**Effect of pressure on the volume per atom of Si2SnO6 (C2)**

This section determines, by PBE calculations in Quantum ESPRESSO 7.5, the pressure for which the volume per atom of Si2SnO6 (C2) is 13.6 Å³, within 0.1 Å³. Runs are restricted to the settings 0, 1.5, 3 and 6 GPa.

The first run, at 0 GPa, gives 14.8 Å³. At this stage the result was too high. It is known that pressure lowers the volume per atom. Accordingly, the search moved to 3 GPa, where the calculated value was 13.6 Å³. This result lies within the tolerance, and the search ended.